Using PET-OMAD-S in UPET 0.3.1, we calculate the maximum zone-centre phonon frequency without LO shift of 12 crystals of space group Immm one by one until one comes within 20 cm⁻¹ of 830 cm⁻¹. Here is the mean nearest-neighbour distance of each candidate, taken from earlier calculations.

\begin{tabular}{lr}
\hline
candidate & mean nearest-neighbour distance (Å) \\
\hline
Ba3Se2S & 3.2180 \\
NbW2C3 & 2.1589 \\
Ca3Zn4Sb4 & 2.8441 \\
MoB4 & 1.8740 \\
NiCu2 & 2.4801 \\
Hf2TaC3 & 2.2553 \\
La3Ge2N3O4 & 2.1062 \\
ZrTi2N3 & 2.1191 \\
Ta2GeC & 2.2593 \\
Zr2Ti2NbN5 & 2.1690 \\
Ta2AlGe & 2.6736 \\
Ta3NbSiC3 & 2.2276 \\
\hline
\end{tabular}

Earlier results for crystals of space group Immm show that those with a larger mean nearest-neighbour distance mostly have a lower maximum zone-centre phonon frequency without LO shift. We use that to pick the next candidate.

The first candidate, Ta2GeC, gives 803 cm⁻¹.

That is too low. The next candidate, Ta3NbSiC3, has a smaller mean nearest-neighbour distance (2.2276 Å) and gives 696 cm⁻¹.

The result for Ta3NbSiC3 went the wrong way, so the mean nearest-neighbour distance alone does not decide it. We continue with the search. Since that falls short, we go for a smaller mean nearest-neighbour distance. ZrTi2N3, with a mean nearest-neighbour distance of 2.1191 Å, gives 587 cm⁻¹.

The result for ZrTi2N3 moved away from the target, against the rule of thumb, so the mean nearest-neighbour distance is not all that counts here. We carry on with the search. To bring the value up, we choose a crystal with a smaller mean nearest-neighbour distance, namely MoB4 (1.8740 Å). The result is 837 cm⁻¹.

The result falls inside the tolerance, so this crystal is the one we were after.